## Searching crystals of space group P4/mbm for a target density

Which of 15 crystals of space group P4/mbm has a density of 5.105 g/cm³, within 0.300 g/cm³? We answer this by calculating one candidate at a time with MACE-MPA-0 in MACE 0.3.16. Each candidate is listed below with its mean atomic mass, which is known in advance.

```json
[
  {"candidate": "Zr2InAu2", "mean atomic mass (u)": 138},
  {"candidate": "V2Al5", "mean atomic mass (u)": 34},
  {"candidate": "LiRh2Si2", "mean atomic mass (u)": 54},
  {"candidate": "MnCr2B2", "mean atomic mass (u)": 36},
  {"candidate": "La2InNi2", "mean atomic mass (u)": 102},
  {"candidate": "Li3Si2", "mean atomic mass (u)": 15},
  {"candidate": "Sr2HfTiO6", "mean atomic mass (u)": 50},
  {"candidate": "Sr3Hg2", "mean atomic mass (u)": 133},
  {"candidate": "La2InCu2", "mean atomic mass (u)": 104},
  {"candidate": "Cs3PtF5", "mean atomic mass (u)": 77},
  {"candidate": "MnMo2B2", "mean atomic mass (u)": 54},
  {"candidate": "NaTaO3", "mean atomic mass (u)": 50},
  {"candidate": "Sr2ZrTiO6", "mean atomic mass (u)": 41},
  {"candidate": "MnW2B2", "mean atomic mass (u)": 89},
  {"candidate": "GaTlTeSe", "mean atomic mass (u)": 120}
]
```

Earlier results for crystals of space group P4/mbm show that those with a higher mean atomic mass mostly have a higher density. This guides the choice of the next candidate.

1. We start with LiRh2Si2 and obtain a density of 6.564 g/cm³.
2. We are above the target and go to a lower mean atomic mass: the calculation for V2Al5, with a mean atomic mass of 34 u, yields 3.566 g/cm³.
3. Joining the two latest results by a straight line, we expect the target near a mean atomic mass of 44 u. We take Sr2ZrTiO6, whose mean atomic mass of 41 u is nearest, and obtain 5.131 g/cm³.

That meets the target of 5.105 g/cm³, so the search stops with this crystal.